The task is to find, among 13 films with (010) faces that contain silicon, one whose work function is 3.52 eV within 0.08 eV. The work function comes from PBEsol calculations in VASP, run for one candidate at a time. The mean nearest-neighbour distance of each candidate is already known from earlier calculations:

| candidate | crystal structure | film | mean nearest-neighbour distance (Å) |
|---|---|---|---|
| ZrTiNiSi3(010) | Amm2 | 5.6 Å | 2.51 |
| PdSi(010) | Pnma | 3.5 Å | 2.33 |
| Ta2W3MoSi3(010) | – | 9 Å, Mo at the surface | 2.51 |
| ZrRuSi2(010) | Pmc2_1 | 21.2 Å | 2.49 |
| NiPdSiGe(010) | Pmc2_1 | 17.7 Å | 2.35 |
| NiPt5Si3(010) | Amm2 | 5.6 Å | 2.35 |
| ZrTa2W3Si3(010) | – | 9 Å, Zr at the surface | 2.54 |
| TiPdSi2(010) | Pmc2_1 | 14.3 Å | 2.43 |
| ZrPtSi2(010) | Pmc2_1 | 13.9 Å | 2.53 |
| Si2GeSn(010) | Cm | 7.7 Å | 2.50 |
| PtIrSi2(010) | P2_1/m | 7.1 Å | 2.35 |
| W2Si3Ge(010) | Amm2 | 6.9 Å | 2.53 |
| PdPtSi(010) | C2/m | 5.9 Å | 2.40 |

The choice follows a trend seen in earlier results for films with (010) faces that contain silicon: those with a larger mean nearest-neighbour distance mostly have a smaller work function.

The search begins with TiPdSi2(010), which gives 4.72 eV. That is too high, so the next pick has a larger mean nearest-neighbour distance: ZrTa2W3Si3(010), with 2.54 Å. It gives 3.48 eV. That result is within the tolerance of the target, so this is the crystal the search was after.